**The density of Mg5ZnTe6 (P-31m) as the strain along [0001] under uniaxial stress is varied**

Using VASP 6.6.1 and SG4, we look for the strain along [0001] under uniaxial stress at which the calculated density of Mg5ZnTe6 (P-31m) equals 5.231 g/cm³, allowing a deviation of 0.005 g/cm³. You are limited to the settings -2, -1, 0, +1 and +2 %, and no runs can be made at values in between.

We begin with a run at +2 %, which gives 5.216 g/cm³. Our current result is too low, and we know that stretching a crystal usually lowers its density. This tells us which side of the range to search, and the next run, with 0 %, gives 5.259 g/cm³.

A straight line through the last two runs reaches the target at about +1.3 %. The nearest available setting is +1 %, and it gives 5.234 g/cm³. That is close enough to the target of 5.231 g/cm³, and the search stops after three runs.